**Which of the crystals of four elements has the wanted mean nearest-neighbour distance**

Using PET-OMAD-S in UPET 0.3.1, we calculate the mean nearest-neighbour distance of 10 crystals of four elements one at a time until one reaches 2.131 Å, within 0.020 Å. The mean atomic mass is already known for every candidate and is listed below:

```
candidate    structure  mean atomic mass (u)
HfNb5C3N3           Cm                    60
ZnNiPCl          I-4m2                    48
YSc3In2N6         Amm2                    45
ZnCd2TeS2         P3m1                    80
YSc2In2N5         Cmcm                    48
TiTa2NbSi4        Pmm2                    77
Al2Ga2InAs5         Cm                    68
GaInBiSb           R3m                   129
YAl2GaN4          Cmmm                    34
BiSb3Te5Se        Imm2                   129
```

Since earlier results for crystals of four elements show that a higher mean atomic mass mostly comes with a larger mean nearest-neighbour distance, we choose the next candidate with this in mind. The search starts with BiSb3Te5Se, for which the result is 3.038 Å. The result is too high, so we pick YAl2GaN4, which has a lower mean atomic mass of 34 u. Its calculation gives 2.117 Å. This crystal satisfies the target of 2.131 Å, which ends the search.